Films with (10-10) faces: search for a crystal with the required surface energy

Among 14 films with (10-10) faces, a crystal with a surface energy of 1.24 J/m² (tolerance 0.09 J/m²) was sought. Each candidate was calculated in turn with MACE-MPA-0 in MACE 0.3.16.

From earlier calculations, the mean nearest-neighbour distance was available for every candidate:

| candidate | crystal structure | film | mean nearest-neighbour distance (Å) |
|---|---|---|---|
| MnPtTe2(10-10) | P-3m1 | 3.7 Å | 2.7770 |
| MnPdGe(10-10) | P-62m | 10.1 Å | 2.5757 |
| TlSe(10-10) | P6_3/mmc | 4.5 Å | 2.9422 |
| Hf2S(10-10) | P6_3/mmc | 5.8 Å | 2.5532 |
| MgO(10-10) | P6_3/mmc | 18.3 Å | 2.0074 |
| NbN(10-10) | NiAs type | 7.7 Å | 2.1749 |
| CoRh(10-10) | NiAs type | 4.6 Å | 2.4969 |
| RhB(10-10) | NiAs type | 5.8 Å | 2.0248 |
| ReB2(10-10) | P6_3/mmc | 10.0 Å | 1.9281 |
| BP(10-10) | wurtzite | 13.8 Å | 1.9277 |
| ScAuGe(10-10) | P6_3mc | 11.2 Å | 2.6955 |
| Mo3P2C(10-10) | R32 | 6.2 Å | 2.2025 |
| MgAl(10-10) | R-3m | 6.2 Å | 2.8420 |
| Al5Mo(10-10) | P6_322 | 12.7 Å | 2.6892 |

Among films with (10-10) faces, earlier data showed mean nearest-neighbour distance and surface energy mostly moving in opposite directions: a larger mean nearest-neighbour distance usually meant a lower surface energy. Candidates were picked accordingly.

The initial candidate, Al5Mo(10-10), yielded a surface energy of 1.94 J/m².

With the result too high, the search moved to a larger mean nearest-neighbour distance: MgAl(10-10) (2.8420 Å), which gave 0.73 J/m².

Drawing a straight line through the last two points gave a mean nearest-neighbour distance of about 2.7776 Å. MnPtTe2(10-10), with 2.7770 Å, was nearest among those left and yielded 0.27 J/m².

The rule of thumb failed for MnPtTe2(10-10), whose result moved further from the target. The mean nearest-neighbour distance was clearly not the only influence, and the search proceeded. To bring the value up, a smaller mean nearest-neighbour distance was needed. ScAuGe(10-10), at 2.6955 Å, was calculated and returned 1.26 J/m².

This crystal fulfilled the target, 1.24 J/m², and the search ended after four runs.